**Crystals of space group Pm-3m: a search by transverse speed of sound**

Which of these 10 crystals of space group Pm-3m has a transverse speed of sound of 4.17 km/s, within 0.08 km/s? We calculate the transverse speed of sound for one candidate at a time, using PET-MAD-S 1.6 in UPET. Here is the volume per atom for each candidate, as found in earlier calculations:

```
candidate  volume per atom (Å³)
Ti3TaC4                  10.473
Th3ScAs4                 25.894
Zr3TaC4                  12.537
TaMo3C4                  10.582
Hf3TaC4                  12.074
LuY3N4                   14.399
La3InC                   28.232
Ca3AsF3                  22.037
CdPb3S4                  25.311
Y3ScP4                   22.046
```

We can use a trend seen in earlier results for crystals of space group Pm-3m. Those with a larger volume per atom mostly have a lower transverse speed of sound, which tells us where to look.

1. The first candidate is CdPb3S4, which gives 2.04 km/s.
2. Too low. So we look for a smaller volume per atom and choose Ti3TaC4, at 10.473 Å³. Its result is 4.89 km/s.
3. If we draw a straight line through the last two results, the target falls at a volume per atom of about 14.222 Å³. The closest remaining candidate is LuY3N4 (14.399 Å³), which gives 4.21 km/s.

This crystal meets the target of 4.17 km/s, so no more candidates need to be checked. In total the search took three runs.